Target: a density of 7.02 g/cm³ for ReMoS4 (R3m), to within 0.03 g/cm³, by varying the pressure. Calculations were done with rev-vdW-DF2 in VASP. We can carry out calculations at 0, 1.5, 3 and 6 GPa, and at no other settings.

Starting at 0 GPa, we obtain 6.43 g/cm³. So far the result is too low, and pressure raises the density. That points to 1.5 GPa, which gives 6.63 g/cm³. From the last two runs, a linear estimate gives roughly 4.4 GPa. The run at 3 GPa, the closest available, yields 6.79 g/cm³. Linearly, the target should lie near 5.2 GPa. The closest setting available is 6 GPa, and it gives 7.04 g/cm³. That meets the tolerance, and the search finishes after four runs.

All runs are collected in the following table, in the order in which they were performed.

```
pressure (GPa)  density (g/cm³)
0                          6.43
1.5                        6.63
3                          6.79
6                          7.04
```